### Among crystals that contain magnesium, a crystal with the wanted effective hole mass

We want to find which of 10 crystals that contain magnesium has an effective hole mass of 1.2 mₑ, within 0.1 mₑ. We calculate the effective hole mass for one candidate at a time with PBEsol in GPAW 26.7.0. We first relax all structures with r2SCAN and then carry out the calculations on them. The following table shows the band gap of the candidates, which earlier calculations provide.

```json
[
  {"candidate": "Y2Mg3Bi4 (P-43m)", "band gap (eV)": 0.866},
  {"candidate": "MgZnAlCuTe4 (I-4)", "band gap (eV)": 1.216},
  {"candidate": "MgCu2SiSe3S (Cm)", "band gap (eV)": 0.866},
  {"candidate": "Mg2Cd2Te2SeS (Pmm2)", "band gap (eV)": 1.041},
  {"candidate": "MgZnHgTe3 (Cm)", "band gap (eV)": 0.701},
  {"candidate": "MgTaVO6 (Cm)", "band gap (eV)": 2.331},
  {"candidate": "Mg3Te2Se (C222)", "band gap (eV)": 1.068},
  {"candidate": "Mg2Zn3O5 (Imm2)", "band gap (eV)": 1.359},
  {"candidate": "Mg3ZnSi2Sn2O12 (P1)", "band gap (eV)": 2.217},
  {"candidate": "MgCd3Te2Se2 (P3m1)", "band gap (eV)": 0.432}
]
```

Earlier results for crystals that contain magnesium show that those with a larger band gap mostly have a larger effective hole mass. I use this to guide the choice.

1. For the first candidate, MgCd3Te2Se2, we obtain 0.2 mₑ.
2. This is below the target, so we pick a crystal with a larger band gap next: Mg3Te2Se, with a band gap of 1.068 eV. It gives 0.5 mₑ.
3. The value falls short of the target. We therefore try MgZnAlCuTe4, which has a larger band gap of 1.216 eV, and obtain 0.3 mₑ.
4. Against the rule of thumb, MgZnAlCuTe4 takes us further from the target. The band gap alone does not decide the outcome, and we go on. Because the result is too low, we move to a larger band gap and choose MgTaVO6 (2.331 eV). Its result is 2.0 mₑ.
5. To bring the result down, we look for a crystal with a smaller band gap. Mg2Zn3O5, at 1.359 eV, gives 1.2 mₑ.

That is close enough to 1.2 mₑ, and the search ends with this crystal.